Target: a density of 3.5 g/cm³ for C (diamond), within 0.1 g/cm³. The share of C replaced by Si is varied in PBEsol runs with VASP 6.6.1. Settings are limited to 0, 37.5, 62.5, 87.5 and 100 %.

At 37.5 %, the first run gives 3.3 g/cm³.

This is below the target. With a single run the direction is unclear, so 87.5 % is tried next: 2.5 g/cm³.

Turning to the other side, a run at 0 % gives 3.5 g/cm³.

That is close enough to the target of 3.5 g/cm³, and the search stops after three runs.